**Finding the pressure that gives Ba2TiPbO6 (P4/mmm) a wanted band gap**

Calculations with PBE in the unnamed code are used to determine the pressure at which the band gap of Ba2TiPbO6 (P4/mmm) comes to 0.45 eV, within a tolerance of 0.03 eV. Runs can be made at 0, 5, 10 and 15 GPa, but not at values in between or beyond these.

Starting at 0 GPa, we obtain 0.00 eV.

An extreme setting was used for the first run, and the value it produced is too low. This leaves settings on one side only, and the natural next step is 5 GPa. That run gives 0.20 eV.

The linear estimate based on the two most recent runs is about 11.2 GPa. Since 10 GPa is the nearest setting available, we calculate there and find 0.36 eV.

A linear estimate from the last two runs places the target at roughly 12.8 GPa, so the next run is at the nearest available setting, 15 GPa. It gives 0.51 eV.

The search ends without a suitable setting. The results for the neighbouring settings 10 GPa and 15 GPa lie on either side of the target of 0.45 eV, but neither falls within the tolerance. The closer of the two is 15 GPa, with 0.51 eV, and a straight line between the two results would reach the target at about 13.0 GPa.

To close this part, the table below summarizes every run in the sequence in which it was carried out.

| pressure (GPa) | band gap (eV) |
|---|---|
| 0 | 0.00 |
| 5 | 0.20 |
| 10 | 0.36 |
| 15 | 0.51 |